Question: which biaxial strain in the (10-10) plane gives Mg2TiGeO6 (R3) a density of 4.295 g/cm³, to within 0.007 g/cm³? Runs with MACE 0.3.16 at the MACE-MPA-0 level settle it. The calculations are limited to -2.4, -1.6, -0.8 and 0 %.

A first calculation at 0 % yields 4.250 g/cm³.

-1.6 % is run next, because the value is too low and stretching a crystal usually lowers its density. It gives 4.341 g/cm³.

From a straight line through the last two runs, the estimate is -0.79 %. The run at -0.8 %, nearest to it, gives 4.296 g/cm³.

The target, 4.295 g/cm³, is met within tolerance, and the search ends.